### Which of the crystals that contain manganese has the wanted density

The question was which of these 13 crystals that contain manganese has a density of 8.848 g/cm³, give or take 0.100 g/cm³. I ran the candidates one by one with MACE-MPA-0 in MACE.

These are the known mean atomic masses of the candidates:

```
candidate,structure,mean atomic mass (u)
MnFe3Ni8,C2/m,57.67
MnFeW2Si4,Pmc2_1,73.85
Mn2Fe2Ni3Pd,Pmmm,63.01
La2VMnO6,P4/mmm,47.97
MnCo7,Cmm2,58.43
MnFePt6,P4/mmm,160.16
MnFe,CsCl type,55.39
MnFe7,P-6m2,55.73
TiVMn,Imma,51.25
MnFeB8,P2/m,19.73
Mn2FeCo,F-43m,56.16
MnFe2Ni,P3m1,56.33
Mn2FeSb,F-43m,71.87
```

For crystals that contain manganese, earlier results show a clear trend. A higher mean atomic mass usually means a higher density. So I picked candidates with that in mind.

First up was MnFeW2Si4. The result was 9.329 g/cm³.

The result was above the target. So I went to a lower mean atomic mass and chose Mn2FeSb (71.87 u). That gave 8.792 g/cm³.

That matches 8.848 g/cm³ within the tolerance. This is the one. It took two runs.